Setting the ionisation energy of Al2AsP (R3m) by adjusting the thickness of a film with (11-20) faces

The question is at which thickness of a film with (11-20) faces the ionisation energy of Al2AsP (R3m) reaches 5.410 eV, within 0.009 eV. I answered it with calculations using RPBE in VASP 6.6.1. All calculations start from structures already relaxed with PBEsol. Settings other than 3.9, 7.9, 11.8 and 15.8 Å could not be run, so only those values are covered.

A first run at 7.9 Å yields 5.490 eV. That is too high, and one run doesn't show which way to go, so the second run is at 15.8 Å. It gives 5.407 eV. With that, the target is met within tolerance and no further runs are needed.